One of 11 crystals that contain gallium with an effective hole mass of 0.46 mₑ, within a tolerance of 0.01 mₑ, is sought. The candidates are calculated in turn with r2SCAN+D3(BJ), using GPAW 26.7.0. The geometries had been obtained in advance by relaxation with PBEsol. Earlier calculations provide the band gap for every candidate. These values are collected in the following table.

| candidate | structure | band gap (eV) |
|---|---|---|
| BaSrGa4Te8 | C2 | 0.41 |
| AlGa3Sb2P2 | Pmm2 | 0.60 |
| Al2Ga2SbAs3 | Amm2 | 0.75 |
| Ga2InAsP2 | P3m1 | 1.08 |
| GaAlP2 | P-4m2 | 1.91 |
| LiGa2AgTe4 | I-4 | 1.52 |
| AlGa7As5P3 | Cm | 1.47 |
| Al3Ga3As2P4 | Cm | 1.69 |
| Ga6SbAs3P2 | Cm | 0.73 |
| Li2AlGaTe4 | I-4 | 2.02 |
| AlGaHgS4 | I-4 | 2.36 |

The selection makes use of the observation, from earlier results for crystals that contain gallium, that a larger band gap is mostly accompanied by a larger effective hole mass.

For the first candidate, BaSrGa4Te8, the calculation gives 0.28 mₑ.

A crystal with a larger band gap is needed because the last value is too low. The choice falls on LiGa2AgTe4 (band gap 1.52 eV), which gives 0.31 mₑ.

The value is too low. The next candidate is therefore AlGaHgS4, whose band gap is larger, at 2.36 eV, and for which 0.46 mₑ is obtained.

Since this value lies within the tolerance, the crystal is identified as the one that was sought, three runs having been made in all.